**On the biaxial strain in the (010) plane required for a given mean nearest-neighbour distance in WMo3S8 (Imm2)**

This page records a search for the biaxial strain in the (010) plane that brings the mean nearest-neighbour distance of WMo3S8 (Imm2) to 2.420 Å (tolerance 0.001 Å), using PET-OMat-S+D3(BJ) as implemented in UPET. Runs can be carried out at -1.5, 0, +1.5 and +3 % and at no other settings.

The search begins at 0 %, where the result is 2.399 Å.

So far the value is too low. It is known that stretching a crystal usually moves its atoms apart. The search therefore continues with +3 %, and the result is 2.420 Å.

This value meets the target within the tolerance, and the search is therefore complete.